Here 9 crystals of space group Pca2_1 are checked one at a time for a density of 6.50 g/cm³, to within 0.20 g/cm³, using PET-OMAD-S in UPET. The mean atomic mass of each candidate is known in advance and listed here.

```
candidate  mean atomic mass (u)
AlBN2                      16.5
ZrS2                       51.8
GaAlN2                     31.2
HfO2                       70.2
PdTeSe                    104.3
ZrSe2                      83.1
ZnSnN2                     53.0
ZrO2                       41.1
HfSe2                     112.1
```

The choice is guided by earlier results for crystals of space group Pca2_1. There, crystals with a higher mean atomic mass mostly had a higher density.

First up is AlBN2, with a density of 3.50 g/cm³. The value falls short, so we pick ZnSnN2, with a higher mean atomic mass of 53.0 u. Its result is 6.51 g/cm³. That matches 6.50 g/cm³ within the tolerance, so this is our crystal.